# Elastic constant C33 across crystals of space group R3c: finding a suitable candidate

The task is to find which of 9 crystals of space group R3c has an elastic constant C33 of 224 GPa, within 9 GPa. The elastic constant C33 is computed with SevenNet-0 in SevenNet, one candidate at a time. From earlier calculations, the volume per atom of each candidate is already known:

```
candidate  volume per atom (Å³)
ZrCoO3                   11.999
GaInS3                   21.472
ScAlO3                   10.060
AlInS3                   19.833
GaInSe3                  25.579
HfZnO3                   11.830
GaInO3                   11.518
ZrMnO3                   12.695
ScFeO3                   11.256
```

Among crystals of space group R3c, a larger volume per atom has mostly gone with a lower elastic constant C33 in earlier results, and this guides which candidate to try next.

We start with GaInO3. It gives 200 GPa. Since the value is too low, the next choice is ScAlO3, whose volume per atom of 10.060 Å³ is smaller. It yields 248 GPa. According to a straight line through the two most recent results, the target corresponds to a volume per atom of about 10.789 Å³. The candidate closest to this value is ScFeO3, with 11.256 Å³, and it produces 218 GPa. That result is within the tolerance, so this crystal is the one sought.